At which biaxial strain in the (001) plane does the Fermi velocity of FeCoNiPt (Pmmm) come to 3.475 ×10⁵ m/s? The tolerance is 0.008 ×10⁵ m/s. To answer this, I ran PBE calculations in SIESTA 5.4.2. Results can be computed for -0.75, 0, +0.75 and +1.5 %, but not for any other setting.

The first calculation is at +1.5 %. The result is 3.312 ×10⁵ m/s.
The first result, taken at the outermost setting, was under the target. The search can only move one way from there, so +0.75 % followed, giving 3.385 ×10⁵ m/s.
A linear estimate from the last two runs puts the target near -0.17 %. The closest setting I can use is 0 %. The result there is 3.437 ×10⁵ m/s.
Following a straight line through the last two points, the target lies near -0.55 %. The next run is therefore at -0.75 %. It gives 3.471 ×10⁵ m/s.
This value is close enough to 3.475 ×10⁵ m/s. No further runs are needed.

Here are all the runs in the order they were carried out.

| strain (%) | mean Fermi velocity (×10⁵ m/s) |
|---|---|
| 1.5 | 3.312 |
| 0.75 | 3.385 |
| 0 | 3.437 |
| -0.75 | 3.471 |